# Lattice parameter a search among crystals with the zinc-blende structure

Candidates: 14 crystals with the zinc-blende structure. Target lattice parameter a 6.075 Å ± 0.070 Å. One calculation per candidate, rVV10, VASP.

Table of candidates with mean atomic mass, known in advance:

| candidate | mean atomic mass (u) |
|---|---|
| GaN | 41.9 |
| CdS | 72.2 |
| AlN | 20.5 |
| BN | 12.4 |
| AlAs | 51.0 |
| InN | 64.4 |
| ZnS | 48.7 |
| GaAs | 72.3 |
| AlSb | 74.4 |
| MgS | 28.2 |
| HgS | 116.3 |
| SnO | 67.4 |
| PtSi | 111.6 |
| GeS | 52.3 |

The choice of candidates relies on earlier results for crystals with the zinc-blende structure, in which a higher mean atomic mass has mostly come with a larger lattice parameter a.

Run 1, BN: lattice parameter a 3.637 Å. Below target, so higher mean atomic mass next: PtSi, mean atomic mass 111.6 u, gives 5.478 Å. This is too low, so the next candidate has a higher mean atomic mass: HgS, with 116.3 u. It gives 6.029 Å. This is the crystal sought. Search closed.